For CsPbHCO3 (P-6m2), we search for the pressure that brings the minimum direct gap to 1.85 eV within 0.01 eV. Each run is an HSE06@PBE calculation in GPAW. Before these calculations, the structures were relaxed with a different method, r2SCAN. Keep in mind that calculations can be run only at 0, 1.5, 3 and 4.5 GPa, so the answer has to be one of these settings.

The search begins at 3 GPa, with a result of 1.69 eV. Since the result is too low and the direction is not yet known, a second run follows at 4.5 GPa, giving 1.61 eV. Following a straight line through the last two runs leads to roughly 0.0 GPa. The closest available setting, 0 GPa, yields 1.85 eV. The result lies within the tolerance, which completes the search after three runs.

Below, the same runs are set out in a single table, in the order in which they were carried out.

| pressure (GPa) | minimum direct gap (eV) |
|---|---|
| 3 | 1.69 |
| 4.5 | 1.61 |
| 0 | 1.85 |